This search concerns MnFeNi2 (Pmmm): which biaxial strain in the (001) plane brings its maximum atomic spin moment to 2.74 μB, within 0.01 μB? Each run is a calculation with PBEsol in VASP. Runs may be made at -3.6, -2.4, -1.2 and 0 %. No other settings are possible.

The initial run at 0 % gives a value of 2.84 μB. Since the first run was made at an extreme setting and returned a value that was too high, the search can continue in one direction only. The next run used -1.2 % and gave 2.79 μB. By a linear estimate from the last two runs, the target lies near -2.4 %. The closest available setting, -2.4 %, gives 2.74 μB. Since this is within the tolerance, the search is closed, having taken three runs in total.